Finding the biaxial strain in the (001) plane at which Ti3SiO8 (C2/m) reaches a target density

To find the biaxial strain in the (001) plane that gives Ti3SiO8 (C2/m) a density of 4.12 g/cm³ (within 0.01 g/cm³), I ran a series of PET-OMat-S calculations in UPET 0.3.1. The set of settings is fixed at -0.8, 0, +0.8 and +1.6 %, and runs outside that set are not possible.

I started at +1.6 %, which gives 4.09 g/cm³. The value so far is too low. Since stretching a crystal usually lowers its density, the next setting to try is +0.8 %, which gives 4.12 g/cm³. That is within tolerance of the target, so the search stops here.